We look for the biaxial strain in the (11-20) plane that brings the density of SiGe2Pb (R3m) to 5.887 g/cm³, within 0.010 g/cm³, calculating each setting with PBE in GPAW. The settings available for the runs are -3, -2, -1 and 0 %, and no others.

We start at 0 % and get 5.802 g/cm³.

The current value is too low. From physics, stretching a crystal usually lowers its density. That points us to −1 %, and the run gives 5.880 g/cm³.

This is within the tolerance, so the search ends here.